Density of states near the Fermi level of NbMo (Cmmm) versus thickness of a film with (010) faces: search for a target value

The density of states near the Fermi level of NbMo (Cmmm) should reach 0.88 states/eV per atom, within 0.03 states/eV per atom. The thickness of a film with (010) faces needed for this is found by PBEsol calculations in VASP 6.6.1. Only the settings 4.5, 9.1, 13.6 and 18.2 Å are accessible to the calculations.

We start at 13.6 Å and obtain 0.78 states/eV per atom.

Too low, and the direction is not yet known. A probe at 9.1 Å gives 0.89 states/eV per atom.

This is within tolerance of the target, 0.88 states/eV per atom, and the search ends after two runs.